**Identifying a crystal among crystals of two elements with a required band gap**

Among 11 crystals of two elements, a crystal with a band gap of 4.1 eV, within 0.2 eV, is sought. The candidates are calculated individually with TPSS in Quantum ESPRESSO. Prior to these calculations, all structures were relaxed using PBE. The table below gives the known mean atomic mass for every candidate.

| candidate | mean atomic mass (u) |
|---|---|
| BP (zinc blende) | 20.9 |
| TiFe (CsCl type) | 51.9 |
| MgH2 (Pbcn) | 8.8 |
| TiO2 (P4_2/mnm) | 26.6 |
| K3P (P6_3/mmc) | 37.1 |
| IrRu (WC type) | 146.6 |
| SiO2 (P3_221) | 20.0 |
| TaAl (R-3m) | 104.0 |
| Ni3B (R-3c) | 46.7 |
| MgS (zinc blende) | 28.2 |
| AgF (rock salt) | 63.4 |

In earlier results for crystals of two elements, the mean atomic mass and the band gap mostly move in opposite directions, so that a higher mean atomic mass tends to accompany a smaller band gap. This informs the choice of candidate. The first candidate is K3P, with a band gap of 0.3 eV. The last value being too low, MgH2 follows, with a lower mean atomic mass of 8.8 u. It returns 4.1 eV. This candidate satisfies the target within the tolerance, which completes the search after two runs.